**Search among crystals that contain silicon for a target band gap**

Which of 10 crystals that contain silicon has a band gap of 1.54 eV, within 0.30 eV? The band gap is calculated for one candidate at a time with G0W0@PBE in VASP 6.6.1. The structures used here come from an earlier relaxation with LDA. Known values of mean atomic mass for the candidates:

| candidate | structure | mean atomic mass (u) |
|---|---|---|
| SiSn3C4 | P-43m | 54.0 |
| SiO2 | rutile | 20.0 |
| K2SiF6 | Fm-3m | 24.5 |
| SiGe | Pmm2 | 50.4 |
| Si3SnO8 | C2 | 27.6 |
| TiSi3C4 | P3m1 | 22.5 |
| MgSiN2 | R3m | 20.1 |
| TiPtSi | half-Heusler | 90.3 |
| HfSi3O8 | C2/m | 32.6 |
| SiGeO4 | I4_1md | 27.5 |

Trend from earlier results, limited to crystals that contain silicon: higher mean atomic mass, mostly smaller band gap. Candidates are picked accordingly.

For HfSi3O8, the first candidate, the band gap comes out as 5.71 eV. Since the value is above the target, a candidate with a higher mean atomic mass follows: SiSn3C4, at 54.0 u. Result: 2.23 eV. The value is above the target, so TiPtSi comes next. Its mean atomic mass, 90.3 u, is higher, and its result is 1.34 eV. The target value 1.54 eV is met by this crystal, and the search stops.